**Screening crystals of space group Imm2 that contain oxygen for a target maximum zone-centre phonon frequency without LO shift**

Which of 13 crystals of space group Imm2 that contain oxygen has a maximum zone-centre phonon frequency without LO shift within 10.00 cm⁻¹ of 784.22 cm⁻¹? Candidates are calculated one by one with SevenNet-0 in SevenNet. The bulk modulus of each candidate is known from earlier calculations and is listed below.

| candidate | bulk modulus (GPa) |
|---|---|
| NaLaSn2O6 | 134 |
| Nb2CO | 254 |
| ZrTi2NbO8 | 189 |
| ScTa2AlO8 | 197 |
| SrCaRu2O6 | 158 |
| BaRu2SnO6 | 111 |
| HfSiGePbO8 | 190 |
| MgCo2O3 | 108 |
| BaSrRu2O6 | 143 |
| TiNbO4 | 92 |
| ZrHfSiGeO8 | 219 |
| Ti2NbSnO8 | 185 |
| HfSiGeSnO8 | 218 |

Among crystals of space group Imm2 that contain oxygen, a higher bulk modulus has mostly gone with a higher maximum zone-centre phonon frequency without LO shift in earlier results. The choice of candidates follows this trend.

1. Starting with ScTa2AlO8, the result is 812.36 cm⁻¹.
2. To bring the value down, Ti2NbSnO8 is calculated next, with a lower bulk modulus of 185 GPa. It yields 653.40 cm⁻¹.
3. Fitting a straight line to the last two points gives a target bulk modulus near 195 GPa. HfSiGePbO8, with 190 GPa, is the nearest candidate left and gives 784.56 cm⁻¹.

With this result the target of 784.22 cm⁻¹ is met, and the search stops after three runs.